The goal is a formation energy of −0.64 eV/atom, within 0.07 eV/atom, among 11 crystals that contain barium. Each candidate is calculated in turn, using PBEsol in CP2K 2026.2. For each candidate, the mean nearest-neighbour distance from earlier calculations is as follows.

```
candidate	mean nearest-neighbour distance (Å)
BaAgBi (P6_3/mmc)	3.1526
BaW2O6 (C2/m)	1.9877
BaFe2As2 (I4/mmm)	2.5258
Ba2ZrHfO6 (Fm-3m)	2.2542
Ba2NCl (R-3m)	2.9291
Ba3InO (Pm-3m)	2.9733
Ba2Sr2RuMoO8 (Amm2)	2.1690
BaPbPBr (Pmm2)	2.9182
BaWS4 (I4_1/a)	2.3690
BaTiSe3 (Amm2)	2.6192
BaTaAsO2 (P4/mmm)	2.3565
```

Guiding the search is a trend seen earlier in crystals that contain barium, whose members with a larger mean nearest-neighbour distance mostly show a higher formation energy.

1. For BaTiSe3, the first candidate, the result is −1.41 eV/atom.
2. With the result too low, we turn to Ba2NCl, which has a larger mean nearest-neighbour distance (2.9291 Å). Result: −1.46 eV/atom.
3. The result of Ba2NCl moved away from the target, against the rule of thumb, so mean nearest-neighbour distance is not all that counts. The search continues. With the result too low, we turn to BaAgBi, which has a larger mean nearest-neighbour distance (3.1526 Å). Result: −0.62 eV/atom.

With this result, the crystal that was looked for is found after three runs.